# Candidates for a given electron affinity among films with (110) faces that contain arsenic

The question addressed is which of 11 films with (110) faces that contain arsenic has an electron affinity of 4.08 eV, within 0.04 eV. The electron affinity is calculated one candidate at a time with r2SCAN in VASP 6.6.1.

Below, the candidates are listed together with their band gap, known from earlier calculations.

| candidate | crystal structure | film | band gap (eV) |
|---|---|---|---|
| Al3As2P(110) | – | 12 Å, P at the surface | 1.37 |
| Al2AsP(110) | Pmn2_1 | 3.4 Å | 3.04 |
| Al7As5N2(110) | – | 14 Å, N at the surface | 0.31 |
| Ga3AsN2(110) | Cmc2_1 | 10.3 Å | 1.54 |
| NiAsO4(110) | I4_1md | 13.2 Å | 0.15 |
| PdAsSe(110) | P2_13 | 4.3 Å | 0.18 |
| BeSnAs2(110) | I-42d | 4.0 Å | 1.03 |
| AlAs(110) | zinc blende | 10.0 Å | 1.16 |
| ZnSnAs2(110) | I-42d | 10.3 Å | 0.56 |
| In2SbAs(110) | I-42d | 13.4 Å | 0.82 |
| BiAsSe(110) | Pnma | 8.7 Å | 1.11 |

In choosing candidates, use is made of earlier results for films with (110) faces that contain arsenic, in which a smaller electron affinity was mostly found where the band gap was larger.

A first calculation was made for BiAsSe(110), giving 3.77 eV.

The value is too low. The search moves to a smaller band gap. For In2SbAs(110), with 0.82 eV, the result is 4.09 eV.

The target of 4.08 eV is met by this crystal, so the search is ended here.